Which of 9 crystals of space group Cm gives a band gap of 2.957 eV? We accept results within 0.100 eV. Calculations use PBE0 in VASP, one candidate at a time. Before these calculations, all structures had been relaxed with PBEsol.

The mean atomic mass is already known for every candidate. It is listed below.

<table>
<tr><th>candidate</th><th>mean atomic mass (u)</th></tr>
<tr><td>MgZn2CdSe4</td><td>72.9</td></tr>
<tr><td>RbGeI2Br</td><td>98.4</td></tr>
<tr><td>Ga3In3Sb2As4</td><td>91.4</td></tr>
<tr><td>MgZn2CdSe2S2</td><td>61.2</td></tr>
<tr><td>YScAl4N6</td><td>27.2</td></tr>
<tr><td>MgZnO2</td><td>30.4</td></tr>
<tr><td>Al2Ga2Se3S3</td><td>52.7</td></tr>
<tr><td>Sc2AlInO6</td><td>32.8</td></tr>
<tr><td>Al5GaP3N3</td><td>28.3</td></tr>
</table>

Among crystals of space group Cm, a higher mean atomic mass mostly goes with a smaller band gap. This comes from earlier results. It helps us pick the next candidate.

For RbGeI2Br, the first candidate, we get 2.040 eV. This is too low. So we pick a crystal with a lower mean atomic mass: MgZn2CdSe4, at 72.9 u. It gives 3.024 eV. This crystal matches the target within the tolerance. The search is done.